Finding a crystal with a given minimum direct gap among films that contain mercury

The search covers 15 films that contain mercury, with the goal of a minimum direct gap of 1.827 eV within 0.070 eV. One candidate at a time is calculated with PBEsol, run in GPAW. The mean nearest-neighbour distance of each candidate is already known from earlier calculations and is listed in the table below.

| candidate | crystal structure | film | mean nearest-neighbour distance (Å) |
|---|---|---|---|
| HgZnTe2(11-20) | R3m | 8.9 Å | 2.640 |
| ZnHg2Te2Se(100) | Imm2 | 4.4 Å | 2.572 |
| Hg2TeSe(110) | Pmc2_1 | 11.6 Å | 2.662 |
| HgTe(11-20) | wurtzite | 6.9 Å | 2.765 |
| Hg2TeS(11-20) | P3m1 | 4.4 Å | 2.524 |
| HgSnN2(11-20) | P3m1 | 7.1 Å | 2.073 |
| Zn2HgSe3(100) | Imm2 | 8.2 Å | 2.432 |
| CdHgTeS(11-20) | P3m1 | 6.5 Å | 2.562 |
| MgZnHgS3(11-20) | P3m1 | 4.0 Å | 2.286 |
| ZnHgTeSe(11-20) | P3m1 | 4.3 Å | 2.468 |
| Hg2PBr(11-20) | R3m | 6.4 Å | 2.462 |
| CdHgS2(11-20) | P3m1 | 8.3 Å | 2.477 |
| Zn3HgS4(010) | Cm | 9.6 Å | 2.310 |
| Zn2HgSeS2(100) | Imm2 | 3.9 Å | 2.309 |
| CdHg2Te3(010) | Imm2 | 6.9 Å | 2.770 |

Previous work on films that contain mercury indicates that a larger mean nearest-neighbour distance usually accompanies a smaller minimum direct gap. This relation helps decide which candidate to try next. The search starts with Hg2PBr(11-20). Its calculated minimum direct gap is 1.683 eV. The value is below the target. The next candidate therefore has a smaller mean nearest-neighbour distance: Zn3HgS4(010), at 2.310 Å, gives 1.822 eV. The result falls within the tolerance, so this crystal is the one sought, found after two runs.